Which of 10 sheets that contain tellurium has an effective electron mass within 0.01 mₑ of 0.31 mₑ? Candidates are calculated one by one with PBE+D3(BJ) in VASP.

The table lists the minimum direct gap of each candidate, taken from earlier calculations.

<table>
<tr><th>candidate</th><th>form</th><th>minimum direct gap (eV)</th></tr>
<tr><td>As2Te3</td><td>single layer</td><td>0.86</td></tr>
<tr><td>Bi4Sb2Te6Se3</td><td>single layer</td><td>0.96</td></tr>
<tr><td>Y2Bi2Te3Se3</td><td>single layer</td><td>1.60</td></tr>
<tr><td>Bi3SbTe5Se</td><td>3 layers</td><td>0.32</td></tr>
<tr><td>BiSb5Te6Se3</td><td>single layer</td><td>0.94</td></tr>
<tr><td>Ga2Te2ICl</td><td>4 layers</td><td>1.56</td></tr>
<tr><td>BiTeCl</td><td>2 layers</td><td>1.11</td></tr>
<tr><td>InBiTe2Se</td><td>single layer</td><td>0.82</td></tr>
<tr><td>BiSb5Te9</td><td>2 layers</td><td>0.44</td></tr>
<tr><td>InTeI</td><td>2 layers</td><td>1.31</td></tr>
</table>

Earlier results for sheets that contain tellurium show that those with a larger minimum direct gap mostly have a larger effective electron mass. This guides the choice of the next candidate.

For the first candidate, BiTeCl, the effective electron mass comes out as 0.18 mₑ. Since the value is below the target, a crystal with a larger minimum direct gap is chosen next. This is Ga2Te2ICl (1.56 eV), which gives 0.31 mₑ. With this result the target of 0.31 mₑ is met, and the search stops after two runs.